# Finding the strain along [010] under uniaxial stress that gives Ge4SN4O (Cm) a target uniaxial stress

Which strain along [010] under uniaxial stress brings the uniaxial stress of Ge4SN4O (Cm) to 1.12 GPa, give or take 0.20 GPa? The answer comes from SevenNet-0 calculations in SevenNet. At present, the runs are limited to -2, -1, +1 and +2 %.

The search opens with a run at −2 %, which gives −2.49 GPa. So far the result is too low, and more stretching needs more tensile stress. This points to −1 % as the next setting. It gives −1.25 GPa. The last two runs, joined by a straight line, point to about +0.9 %. The nearest setting available is +1 %, and it gives 1.23 GPa. This meets the target: at +1 % the value is 1.23 GPa, close enough to 1.12 GPa, after three runs in all.

All runs from the description above are collected here in the order of execution.

```
strain (%)  uniaxial stress (GPa)
−2                          −2.49
−1                          −1.25
1                            1.23
```